I want to find which of the 11 films that contain yttrium reaches a maximum atomic spin moment of 3.57 μB, within 0.20 μB. To answer this I calculate one candidate at a time with PBEsol in the unnamed code.

Earlier calculations give the density of states near the Fermi level for each candidate, as follows.

| candidate | crystal structure | film | DOS within 0.2 eV of the Fermi level (states/eV per atom) |
|---|---|---|---|
| LaYMn2As2(100) | – | 8 Å, Y at the surface | 0.9 |
| YMnSi(100) | P4/nmm | 5.8 Å | 0.9 |
| YMnAl(100) | P4/nmm | 8.4 Å | 0.9 |
| PrY2(0001) | – | 8 Å, Y at the surface | 3.3 |
| Gd10Y5Au3Te12(001) | – | 9 Å, Gd at the surface | 1.8 |
| YMn2GeC(100) | Cmcm | 3.7 Å | 0.9 |
| ErYCu2(110) | Heusler | 4.8 Å | 2.2 |
| Y4CrNi3(001) | – | 11 Å, Cr at the surface | 0.9 |
| LaYFe2Si2(100) | – | 8 Å, Y at the surface | 0.8 |
| Y2Mn2AlSb(010) | Amm2 | 5.9 Å | 1.0 |
| GdY5(010) | Amm2 | 3.6 Å | 2.9 |

I picked the candidate using earlier results for films that contain yttrium, where the maximum atomic spin moment is mostly larger when the density of states near the Fermi level is higher.

1. I began with Gd10Y5Au3Te12(001). Its maximum atomic spin moment comes out as 6.96 μB.
2. That is too high, so the next candidate should have a lower density of states near the Fermi level. I chose LaYFe2Si2(100), whose density of states near the Fermi level is 0.8 states/eV per atom. It gives 1.42 μB.
3. A linear estimate from the last two results points to a density of states near the Fermi level near 1.2 states/eV per atom. The closest remaining crystal is Y2Mn2AlSb(010), at 1.0 states/eV per atom, which gives 3.51 μB.

That is within tolerance of the target, so this is the crystal the search was for.